Target: a mean nearest-neighbour distance of 2.043 Å for ZnSnN2 (R3m), within 0.002 Å. The pressure is varied in SevenNet-0 runs with SevenNet. Settings are limited to 0, 3, 6 and 9 GPa.

The first run, at 0 GPa, gives 2.066 Å. The value so far is too high. Since pressure usually brings the atoms closer together, the next run uses 6 GPa, which gives 2.042 Å. That is close enough to the target of 2.043 Å, and the search stops after two runs. Interpolation between the runs puts exactly 2.043 Å at about 5.75 GPa.